We look for the pressure that brings the band gap of Li2TaNbO6 (P4/m) to 2.62 eV, to within 0.01 eV, calculating with LAK in VASP 6.6.1. All structures used here had first been relaxed with PBE. Calculations were possible only at 0, 1.5, 3 and 6 GPa.

Our first run is at 1.5 GPa, and it comes out at 2.65 eV.

Since the value is too high and one run leaves the direction open, we add a run at 3 GPa, giving 2.67 eV.

From the last two runs, a linear estimate gives about -0.7 GPa. We take the nearest available setting, 0 GPa, and obtain 2.62 eV.

Since the result now agrees with the target within the tolerance, no further runs are needed.